### The mean nearest-neighbour distance of crystals of space group I4/mmm: a screening for a target value

Among 13 crystals of space group I4/mmm, the aim is to find one with a mean nearest-neighbour distance of 2.172 Å, within 0.040 Å. The mean nearest-neighbour distance is calculated with r2SCAN in VASP, one candidate at a time. The table below lists the candidates together with their mean atomic mass, which is already known.

| candidate | mean atomic mass (u) |
|---|---|
| Ni2PdSi6 | 43.59 |
| CsN2 | 53.64 |
| Ca2SiO4 | 24.61 |
| Mg2ZnO3 | 27.00 |
| Ba4Hf2TiSnO12 | 63.24 |
| Hf4CN3 | 96.00 |
| Ca2HfO4 | 46.09 |
| HfH2 | 60.17 |
| Ca4CI4 | 75.55 |
| Ti3Nb2N5 | 39.94 |
| Hf2Pb3O7 | 90.88 |
| YC2 | 37.64 |
| SrHg2Si2 | 108.99 |

For crystals of space group I4/mmm, those with a higher mean atomic mass have mostly shown a larger mean nearest-neighbour distance in earlier results. The choice of the next candidate follows this pattern.

First, Ca2HfO4 is examined. Its mean nearest-neighbour distance is 2.081 Å. The result is below the target. Moving to a higher mean atomic mass leads to HfH2, whose mean atomic mass is 60.17 u. The calculation gives 2.035 Å. The result for HfH2 moved away from the target, against the rule of thumb. The mean atomic mass is therefore not all that counts. The search goes on. Since the result is too low, a candidate with a higher mean atomic mass is chosen. Ca4CI4 has a mean atomic mass of 75.55 u and gives 2.946 Å. A linear estimate from the last two results places the target near a mean atomic mass of 62.48 u. The closest remaining candidate is Ba4Hf2TiSnO12, at 63.24 u. Its result is 2.200 Å. This crystal is therefore the one sought, and the search ends.